## The mean nearest-neighbour distance across crystals that contain sulfur and the search for a chosen value

The question addressed here is which of 11 crystals that contain sulfur has a mean nearest-neighbour distance of 2.421 Å, within 0.020 Å. The mean nearest-neighbour distance is calculated with rev-vdW-DF2 in VASP for one candidate at a time.

For all candidates the mean atomic mass is known in advance, as the following table shows.

```
candidate             mean atomic mass (u)
HfSn2SeS5 (Cm)                       72.80
NbMo3S8 (P-6m2)                      53.10
VS2 (CdI2 type)                      38.35
Si2PbS (Cm)                          73.86
MoS2 (P6_3/mmc)                      53.36
Mg2Pb2Te2SeS (P4mm)                 103.66
Nb2WMo3Se6S6 (P-62m)                 73.54
Pt2TeSeS2 (C2/m)                    110.14
Sn4Te6SeS (Pm)                      112.62
NbWTe2S2 (Cm)                        99.34
GeSnBi4S8 (C2/m)                     91.70
```

For crystals that contain sulfur, earlier results indicate that a higher mean atomic mass mostly comes with a larger mean nearest-neighbour distance. This relation is used to direct the search.

For the first candidate, Nb2WMo3Se6S6, the result is 2.486 Å. With the value too high, the next choice is HfSn2SeS5, which has a lower mean atomic mass of 72.80 u and gives 2.574 Å. The result for HfSn2SeS5 moved away from the target, contrary to the rule of thumb, which shows that the mean atomic mass is not all that counts. The search nevertheless continues. Because the value exceeds the target, NbMo3S8 is tried next, since its mean atomic mass of 53.10 u is lower. It returns 2.426 Å. With this result, the crystal in question is identified as the one that was sought, after three runs in total.